## Searching crystals with the rock-salt structure for a chosen maximum zone-centre phonon frequency without LO shift

Which of 14 crystals with the rock-salt structure has a maximum zone-centre phonon frequency without LO shift of 105.35 cm⁻¹, within 20.00 cm⁻¹? We calculate the maximum zone-centre phonon frequency without LO shift one candidate at a time with PET-OMAD-S in UPET. From earlier calculations we already know the mean nearest-neighbour distance of every candidate. The table collects these values.

| candidate | mean nearest-neighbour distance (Å) |
|---|---|
| TlI | 3.436 |
| NaH | 2.398 |
| GaN | 2.111 |
| NiH | 1.835 |
| InN | 2.326 |
| KBr | 3.275 |
| VSi | 2.415 |
| NaI | 3.205 |
| KF | 2.655 |
| NbN | 2.190 |
| MgTe | 2.952 |
| MgS | 2.589 |
| LiBr | 2.705 |
| NbC | 2.226 |

For crystals with the rock-salt structure, earlier results link a larger mean nearest-neighbour distance mostly to a lower maximum zone-centre phonon frequency without LO shift. We pick candidates with this in mind.

KF comes first. Its maximum zone-centre phonon frequency without LO shift is 174.67 cm⁻¹.

That is too high, so we take a crystal with a larger mean nearest-neighbour distance: LiBr, with 2.705 Å. It gives 175.36 cm⁻¹.

LiBr goes against the rule of thumb and moves away from the target. The mean nearest-neighbour distance alone does not decide, and we go on. Since the value is too high, we choose MgTe, with a larger mean nearest-neighbour distance of 2.952 Å, and obtain 154.16 cm⁻¹.

Too high, so we turn to a larger mean nearest-neighbour distance and pick NaI (3.205 Å). The result is 112.82 cm⁻¹.

That matches the target 105.35 cm⁻¹ within the tolerance, and the search stops at this crystal after four runs.